# A search for a target mean nearest-neighbour distance of ZnGeN2 (Pna2_1) by adjusting the thickness of a film with (010) faces

The question here is which thickness of a film with (010) faces brings the mean nearest-neighbour distance of ZnGeN2 (Pna2_1) to 1.84 Å within 0.01 Å. It is answered with PBEsol calculations in VASP. At settings other than 6.4, 9.6, 12.8 and 16 Å, no runs could be done.

We start at 9.6 Å, which gives 1.86 Å. Too high so far, and with only one run the direction is not known. A second run at 6.4 Å gives 1.84 Å. The result lies close enough to 1.84 Å to count as a match, and the search stopped here.